# Identifying a crystal with a target effective hole mass among crystals that contain indium

Which of 17 crystals that contain indium has an effective hole mass of 0.59 mₑ, within 0.01 mₑ? We calculated the effective hole mass with r2SCAN+D3(BJ) in VASP, one candidate at a time.

Earlier calculations provide the minimum direct gap for all candidates, as summarised below.

| candidate | structure | minimum direct gap (eV) |
|---|---|---|
| Ga7InSe7S | P3m1 | 1.341 |
| In4Se3S | Pm | 0.918 |
| GaIn5Te3Se3 | Cm | 0.764 |
| GaIn3Se3S | P3m1 | 0.939 |
| Ga3InSe4 | P2_1/m | 1.197 |
| In2TeSe | C2/m | 0.979 |
| Ga3InSe3S | P3m1 | 1.120 |
| In2SeS | P-6m2 | 1.000 |
| AlGa2In3Se3S3 | Cm | 1.268 |
| In4SeS3 | P-3m1 | 1.169 |
| GaInS2 | P-3m1 | 1.527 |
| GaIn3Te4 | P3m1 | 0.571 |
| In2TeSe | Cm | 0.691 |
| In6Te2Se3S | Cm | 0.835 |
| InSbS | C2/m | 1.586 |
| Ga3InSe4 | P3m1 | 1.123 |
| InBAsN | Amm2 | 1.284 |

Earlier results for crystals that contain indium show that those with a larger minimum direct gap mostly have a larger effective hole mass. This trend was used to guide the choice among the candidates.

We began with Ga3InSe4 (P2_1/m), for which the effective hole mass is 0.29 mₑ.

As the result falls short of the target, we turned to a crystal with a larger minimum direct gap, namely InSbS (1.586 eV), which yields 0.59 mₑ.

With the tolerance met, this crystal is identified as the one sought.